Calculations with SevenNet-l3i5 in SevenNet, made for one candidate at a time, are used to identify which of 13 crystals of space group R3 has a Young's modulus of 167.79 GPa, within 4.00 GPa.

Known from earlier calculations, the mean nearest-neighbour distance of the candidates is as follows.

```
candidate    mean nearest-neighbour distance (Å)
GaIn2BiO6                                   2.10
MgHgGeSnO6                                  2.01
ScAl3O6                                     1.90
LuScAlBiO6                                  2.04
Lu2AlGaO6                                   1.99
Co3NiSi3Ge                                  2.35
Mg2GeSnSe6                                  2.63
ZrHf3Zn4O12                                 2.01
Co3PdSi4                                    2.34
Ni8Si7Ge                                    2.37
ZnCdSn2O6                                   2.09
ScGa3O6                                     1.96
ScIn3O6                                     2.13
```

Earlier results for crystals of space group R3 show that those with a larger mean nearest-neighbour distance mostly have a lower Young's modulus, and this guides the choice.

1. Calculation begins with Mg2GeSnSe6, which gives 40.19 GPa.
2. The value is below the target. Moving to a smaller mean nearest-neighbour distance, the search turns to ScIn3O6 (2.13 Å), which gives 162.23 GPa.
3. From a straight line through the two latest points, a mean nearest-neighbour distance of about 2.11 Å is expected to meet the target. Next comes GaIn2BiO6, whose mean nearest-neighbour distance of 2.10 Å is the closest available, with a result of 135.62 GPa.
4. The rule of thumb fails for GaIn2BiO6, whose result moved away from the target, indicating that the mean nearest-neighbour distance does not account for everything. More candidates follow. Because the last result is too low, Lu2AlGaO6 is chosen next for its smaller mean nearest-neighbour distance, 1.99 Å. It yields 184.94 GPa.
5. Joining the last two results by a straight line gives a mean nearest-neighbour distance of roughly 2.03 Å for the target. With a mean nearest-neighbour distance of 2.04 Å, LuScAlBiO6 is the closest of those left, and its result is 169.48 GPa.

This crystal is therefore the one sought, and the search ends.